Out of 11 crystals of three elements, I looked for one with a volume per atom of 15.0 Å³, within 0.9 Å³. Each candidate was calculated in turn using PBEsol in VASP.

The table below gives the mean atomic mass of every candidate, which was known beforehand.

| candidate | structure | mean atomic mass (u) |
|---|---|---|
| ZnAlPt | half-Heusler | 95.81 |
| KBeSb | P6_3mc | 56.62 |
| CuAuSn2 | P-6m2 | 124.48 |
| HfNbC2 | P4/mmm | 73.85 |
| BaSiSb2 | P3m1 | 102.23 |
| TaNb5N6 | Amm2 | 60.79 |
| MgSb2O5 | Cmcm | 43.48 |
| Cr2Al2C3 | C2/m | 27.71 |
| Cs3CdCl5 | I4/mcm | 76.49 |
| Mg3CoF8 | Cmmm | 23.65 |
| Al4GaAs5 | I-4 | 55.23 |

Among crystals of three elements, previous results show that the volume per atom is mostly larger where the mean atomic mass is higher, so the choice was guided by the mean atomic mass.

For the first candidate, Al4GaAs5, the volume per atom is 22.9 Å³. Since the result is too high, I moved to Cr2Al2C3, whose mean atomic mass is lower at 27.71 u, and this gives 10.2 Å³. Based on a straight line through the last two results, the mean atomic mass needed is about 38.11 u. The closest remaining candidate is MgSb2O5 (43.48 u), giving 14.0 Å³. The search therefore ended without a match. On the basis of the results so far and the rule guiding the search, the crystal being sought should have a mean atomic mass between 43.48 u and 55.23 u, yet none of the untried candidates falls within that range. The closest result was that of MgSb2O5, at 14.0 Å³.